Which of 12 crystals of two elements has a transverse speed of sound of 1.623 km/s within 0.100 km/s? Candidates calculated in turn with PET-OMat-S using UPET. Candidates with their mean nearest-neighbour distance, as calculated before:

| candidate | mean nearest-neighbour distance (Å) |
|---|---|
| Ge5Pb3 (Pmm2) | 2.6288 |
| Nb6W (Fmmm) | 2.8134 |
| YIn3 (Cu3Au type) | 3.2960 |
| Sn3As4 (P-43m) | 2.6885 |
| GaN (rock salt) | 2.1377 |
| Al7Co (P2/m) | 2.6636 |
| RhPb (NiAs type) | 2.7840 |
| SiC (C2/m) | 1.7777 |
| RhW (P4/mmm) | 2.7557 |
| ThAl (Cmcm) | 2.9226 |
| Fe2Te3 (P-31c) | 2.5493 |
| NbW (CsCl type) | 2.8123 |

Earlier results for crystals of two elements show that a larger mean nearest-neighbour distance mostly goes with a lower transverse speed of sound. This guides the choice of candidates here. Run 1, GaN: transverse speed of sound 4.291 km/s. Too high, so the search moves to a larger mean nearest-neighbour distance. RhPb, with 2.7840 Å, gives 1.727 km/s. Estimate by straight line: mean nearest-neighbour distance ≈ 2.8102 Å. Next NbW (2.8123 Å): 2.044 km/s. NbW moved the result away from the target, against the rule of thumb. Mean nearest-neighbour distance does not decide alone. Search continues. Being too high, the value calls for a larger mean nearest-neighbour distance. For ThAl, with 2.9226 Å, the result is 1.812 km/s. Above target. The next candidate, YIn3, has a larger mean nearest-neighbour distance of 3.2960 Å and returns 1.590 km/s. This crystal fits. No further candidates checked.